Target: a formation energy of −1.739 eV/atom, within 0.100 eV/atom. Candidates: 14 crystals that contain titanium. Each is calculated in turn with PBEsol in VASP. Earlier calculations give the volume per atom for every candidate. The table lists them.

| candidate | structure | volume per atom (Å³) |
|---|---|---|
| Ti5CN4 | R-3m | 9.4 |
| TiMnO3 | R-3 | 10.5 |
| TiTaNbC3 | Pm | 10.7 |
| HfTiTe4 | Cmmm | 29.1 |
| Zr2HfTiO8 | P-4m2 | 10.7 |
| TiAlIrRu | P4mm | 13.8 |
| TiMnNi2O6 | R3 | 9.4 |
| NaTi2PC | P4mm | 18.7 |
| HfTi2WSi4 | Pm | 14.9 |
| TiAlCu2 | Heusler | 13.2 |
| Sr2TiGeO6 | Fm-3m | 11.4 |
| TiTaB2 | P4/mmm | 11.6 |
| LaTi2AgO6 | P4/mmm | 11.6 |
| ZrTi2Si2 | I4/mmm | 16.3 |

Earlier results for crystals that contain titanium show a trend. Those with a larger volume per atom mostly have a higher formation energy. This guides the choice of candidates.

1. The search starts with TiAlCu2. The calculated formation energy is −0.322 eV/atom.
2. The last result is too high. A crystal with a smaller volume per atom is next. This is TiMnNi2O6, with a volume per atom of 9.4 Å³. It gives −1.793 eV/atom.

This is the crystal looked for. The search concludes.